Dependence of the longitudinal speed of sound of InAs (zinc blende) on share of In replaced by Ga

Question: at which share of In replaced by Ga does the longitudinal speed of sound of InAs (zinc blende) reach 4.32 km/s, within 0.05 km/s? The answer is obtained from r2SCAN calculations in the unnamed plane-wave code. Calculations are available only at 0, 25, 50, 75 and 100 %.

The first run, at 100 %, gives 5.08 km/s. Run 1 was placed at a boundary setting and returned a value above the target. All remaining candidates lie on one side of it. The next run, at 75 %, returned 4.78 km/s. By a linear estimate from the two latest runs, the target lies at about 37 %. The run is made at 25 %, the nearest possible setting, and gives 4.34 km/s. The deviation from the target 4.32 km/s is within the tolerance, so the search stops here.